Target for BaZrAl2O6 (P4/mmm): a band gap of 1.748 eV, within 0.004 eV. I vary the pressure and calculate each setting with PBEsol in Quantum ESPRESSO 7.5. My calculations are restricted to 0, 5, 10 and 20 GPa, so the answer has to come from those runs.

First run at 0 GPa: 1.704 eV.

With the first run at an end of the range and its value too low, only settings on one side remain. I tried 5 GPa and got 1.728 eV.

Taking the last two points as a straight line puts the target at roughly 9.2 GPa, so I go to 10 GPa, the nearest setting. It gives 1.750 eV.

Close enough to 1.748 eV. I stop the search after three runs.